Calculations at the PBEsol level in VASP 6.6.1 were used to locate the biaxial strain in the (001) plane at which MnInPd2 (Heusler) attains a Fermi velocity of 6.8 ×10⁵ m/s, to within 0.1 ×10⁵ m/s. Runs can be carried out only at 0, +1, +2 and +3 %, with no intermediate settings.

At 0 %, the initial run returns 7.0 ×10⁵ m/s.

With the first run placed at one end of the range of settings and its result too high, all remaining candidates lie on a single side. Among them, +2 % comes next, and it gives 6.4 ×10⁵ m/s.

The linear estimate based on the last two runs is about +0.7 %, and the closest setting that can be used, +1 %, gives 6.8 ×10⁵ m/s.

The result lies close enough to 6.8 ×10⁵ m/s to fall within the tolerance, and no further runs are needed.